Using VASP with r2SCAN, runs for Ge5TeSe4 (C2/m) at different values of pressure are made until the change in volume per atom comes within 0.100 % of -3.375 %. Available settings for the runs: 0.5, 1, 1.5 and 2 GPa, and no others.

Run 1, at 1.5 GPa, comes out at -2.579 %. That is too high, and one run does not show which way to move, so a second run goes at 1 GPa. It gives -1.799 %. Drawing a straight line through the two latest results puts the target at about 2.01 GPa, so 2 GPa is used as the nearest available setting. Result: -3.321 %. This meets the tolerance. Search finished.